The question is which biaxial strain in the (001) plane brings the minimum direct gap of AlGaCu2O4 (Pnnm) to 1.89 eV, within 0.02 eV. It is answered with PBEsol in VASP. The data set covers -4.5, -3, -1.5 and 0 % and no other settings.

The search begins at 0 %, with a result of 1.50 eV. The first result, from an end setting, was too low. Settings on one side are all that is left. We try −3 % next. The result is 1.77 eV. Drawing a straight line through the last two results puts the target near −4.3 %. The closest setting we can use is −4.5 %. The result is 1.89 eV. The target is met within the tolerance. The search ends after three runs.